### Searching sheets that contain sulfur for a target minimum direct gap

The task is to find, among 14 sheets that contain sulfur, the one with a minimum direct gap of 2.871 eV within 0.070 eV. Calculations with r2SCAN+rVV10 in VASP treat the candidates one by one.

Each candidate already has a calculated mean nearest-neighbour distance from earlier work, listed here:

| candidate | form | mean nearest-neighbour distance (Å) |
|---|---|---|
| Sb4Se3S3 | 2 layers | 2.6460 |
| Ge2Sb2S5 | turned 180°, S over a deeper S | 2.6678 |
| Pt2SnS6 | single layer | 2.4088 |
| ScGe2SbS5 | single layer | 2.6269 |
| SnSeS | 3 layers | 2.6264 |
| MoSeS | 2 layers | 2.4484 |
| Sb4Te2Se3S | single layer | 2.8406 |
| Hf2TiS6 | 2 layers | 2.4645 |
| Mo2Se3S | single layer | 2.4650 |
| GeSn2Se3S3 | single layer | 2.5423 |
| HfTiSe2S2 | 2 layers | 2.4971 |
| TiSn2Se2S4 | 2 layers | 2.5253 |
| PtSnSe2S2 | 3 layers | 2.4682 |
| Ga2SeS | single layer | 2.3942 |

In earlier results for sheets that contain sulfur, the minimum direct gap is mostly smaller when the mean nearest-neighbour distance is larger. The candidates are chosen with this in mind.

Pt2SnS6 comes first and gives 2.273 eV.

Too low. A candidate with a smaller mean nearest-neighbour distance follows, namely Ga2SeS at 2.3942 Å, and yields 2.873 eV.

The search ends here, after two runs, with this crystal as the answer.